**Finding the share of Li replaced by Na that gives LiCl (rock salt) the wanted volume per atom**

The task is to find out at which share of Li replaced by Na the volume per atom of LiCl (rock salt) equals 22.675 Å³, within 0.300 Å³, using calculations with PBE+D4 in CP2K 2026.2. For this question, the runs are limited to 0, 25, 50, 75 and 100 %. Other settings cannot be computed here.

The first run, at 25 %, gives 18.402 Å³.

That is too low, and one run alone does not tell us which way to go, so we make a second run at 0 %. It gives 16.608 Å³.

With a straight line through the two latest results, we expect the target near 85 %. The nearest setting we have is 75 %, and there we get 21.441 Å³.

If we draw a straight line through the last two results, it hits the target at about 94 %. We run the nearest available setting, 100 %, and get 22.754 Å³.

We have hit the target of 22.675 Å³ closely enough, so no more runs are needed. In total the search took four runs.